# Finding the share of Se replaced by S that gives In2TeSe (single layer) its wanted mean nearest-neighbour distance

The task: find the share of Se replaced by S that gives In2TeSe (single layer) a mean nearest-neighbour distance of 2.66 Å, within 0.01 Å. We use r2SCAN in VASP. Only the settings 0, 33.3, 66.7 and 100 % are available for a run, and the search stays within them.

At 33.3 %, the first calculation yields 2.69 Å. We need a second point, because the value is too high and one run does not show the way. At 0 % we get 2.72 Å.

Drawing a straight line through the last two results, we expect the target at about 67 %. The closest setting we can use is 66.7 %, which yields 2.66 Å. The search ends here, since the result matches 2.66 Å within the tolerance.